Search over strain along [110] under uniaxial stress for a wanted transverse strain of Na2Te (antifluorite)

The question addressed is which strain along [110] under uniaxial stress gives Na2Te (antifluorite) a transverse strain of -0.17 % to within 0.04 %. The answer comes from a series of rev-vdW-DF2 calculations in VASP. Runs are possible only at the following settings: -1.6, -0.8, +0.8 and +1.6 %.

The search begins at +1.6 %, where the calculation gives -0.38 %. The latest result is too low. The next setting is taken from the side indicated by the fact that a crystal that is stretched in one direction usually shrinks across it, so the search proceeds to +0.8 %, where the value is -0.19 %. With this, the target of -0.17 % is met within the tolerance, and no further runs are needed.